In this exercise we ask at which biaxial strain in the (010) plane the minimum direct gap of In4SeS5 (C2) reaches 0.505 eV, within 0.005 eV. We answer the question with r2SCAN+D4 calculations in VASP. Before these calculations, all structures were relaxed with a different method, PBE. The calculations in this exercise can only be run at the following settings: 0, +0.8, +1.6 and +2.4 %.

The first calculation, at +0.8 %, yields 0.579 eV. The value lies above the target. Since one run does not show the direction, we try 0 % next, which gives 0.660 eV. The linear estimate based on the last two runs is about +1.53 %. Since +1.6 % is the nearest setting we have, we run there and find 0.521 eV. The result improved but did not reach the target, so we continue to +2.4 %, where the calculation gives 0.494 eV. Although the target of 0.505 eV lies between the results for +1.6 % and +2.4 %, which are neighbours among the available settings, neither result is close enough to count. The best we can report is +2.4 %, giving 0.494 eV. Interpolating linearly between the two results suggests that the target would be reached at about +2.07 %.